Sifting through crystals that contain silicon in pursuit of a given transverse speed of sound

The task is to find, among 14 crystals that contain silicon, one with a transverse speed of sound of 4.470 km/s, give or take 0.100 km/s. Candidates are calculated one by one with MACE-MPA-0 in MACE 0.3.16.

For each candidate, the volume per atom has already been calculated. Those values are as follows.

```json
[
  {"candidate": "CoPtSiGe", "structure": "Pmc2_1", "volume per atom (Å³)": 14.18},
  {"candidate": "TaNbSi2", "structure": "R-3m", "volume per atom (Å³)": 16.46},
  {"candidate": "Ni8Si7Ge", "structure": "R3", "volume per atom (Å³)": 11.42},
  {"candidate": "Si3GeSn2", "structure": "Cm", "volume per atom (Å³)": 25.38},
  {"candidate": "PtIr3Si3Ge", "structure": "Pm", "volume per atom (Å³)": 15.03},
  {"candidate": "HgSiSbN", "structure": "P3m1", "volume per atom (Å³)": 21.92},
  {"candidate": "NaCdSi", "structure": "P4/nmm", "volume per atom (Å³)": 24.20},
  {"candidate": "ZrTi3Si4", "structure": "Cmc2_1", "volume per atom (Å³)": 15.59},
  {"candidate": "VSi2", "structure": "P6_422", "volume per atom (Å³)": 12.62},
  {"candidate": "CdSi2SnO7", "structure": "C2", "volume per atom (Å³)": 12.37},
  {"candidate": "Si3Ge2Sn2C3", "structure": "P3m1", "volume per atom (Å³)": 17.14},
  {"candidate": "FeSi", "structure": "P2_13", "volume per atom (Å³)": 10.74},
  {"candidate": "Ni2Si5", "structure": "P4/mmm", "volume per atom (Å³)": 13.58},
  {"candidate": "Si3Ge", "structure": "P-4m2", "volume per atom (Å³)": 21.07}
]
```

Earlier results for crystals that contain silicon show that those with a larger volume per atom mostly have a lower transverse speed of sound, which helps to guide the choice.

The search opens with ZrTi3Si4, and the result is 4.334 km/s. That is too low, so the next candidate should have a smaller volume per atom: PtIr3Si3Ge, with 15.03 Å³. It gives 2.633 km/s. Contrary to the rule of thumb, PtIr3Si3Ge takes us further from the target, a reminder that the volume per atom is not the whole story. We carry on. To bring the value up, the next choice has a smaller volume per atom: Ni8Si7Ge, at 11.42 Å³, giving 3.011 km/s. Too low, so we turn to a smaller volume per atom, choosing FeSi (10.74 Å³), which gives 4.425 km/s. With that result, the search has found its crystal, after four runs.